**A search over pressure for a chosen mean nearest-neighbour distance of KBr (rock salt)**

To find the pressure at which KBr (rock salt) had a mean nearest-neighbour distance of 3.18 Å, within 0.01 Å, a series of PBEsol calculations was run in Quantum ESPRESSO. Runs were possible at 0, 1.5, 3 and 6 GPa and at no intermediate or further settings.

The first value obtained, at 0 GPa, was 3.26 Å.

The result up to this point had been too high. As pressure usually brings the atoms closer together, 3 GPa lay on the side that should correct this, and it gave 3.12 Å.

Drawing a straight line through the last two results placed the target near 1.7 GPa. The closest setting available was 1.5 GPa, and it gave 3.18 Å.

The search was therefore finished, having reached 3.18 Å within the tolerance.